To identify, among 11 crystals of space group P1, a crystal with a band gap of 3.023 eV to within 0.100 eV, HSE06@PBE calculations in GPAW 26.7.0 are carried out for one candidate after another. All structures had been relaxed beforehand at the r2SCAN level.

The following table lists the known mean atomic mass of all candidates.

| candidate | mean atomic mass (u) |
|---|---|
| CdHg5Se6 | 132.43 |
| Zn5CdW2N8 | 57.44 |
| Zr3HfSe8 | 90.33 |
| AlInPO5 | 31.60 |
| Mg3Zn2Cd5Se4S6 | 63.70 |
| Mg4Si2GeSnN8 | 28.55 |
| Rb8SiGeO8 | 50.69 |
| Ge2SnS4O2 | 47.13 |
| CdHg5Te6 | 156.75 |
| Mg7Zn2CdSe4S6 | 46.08 |
| CdHg5S6 | 108.98 |

The choice is guided by earlier results for crystals of space group P1, in which the band gap is mostly smaller where the mean atomic mass is higher. The calculation for Mg4Si2GeSnN8, the first candidate, yields 4.138 eV. The next candidate, Mg3Zn2Cd5Se4S6, has a higher mean atomic mass, namely 63.70 u, since the last result was too high. Its value is 2.170 eV. A linear estimate places the target at a mean atomic mass of about 48.46 u, and the remaining candidate nearest to it is Ge2SnS4O2, whose mean atomic mass is 47.13 u. Its result is 2.476 eV. The next candidate, AlInPO5, has a lower mean atomic mass, namely 31.60 u, since the last result was too low. Its value is 4.107 eV. Joining the last two results by a straight line suggests a mean atomic mass near 41.92 u. Among those left, Mg7Zn2CdSe4S6 (46.08 u) is the nearest and gives 3.085 eV. As the value lies within the tolerance of the target, this crystal is the one sought, found after five runs.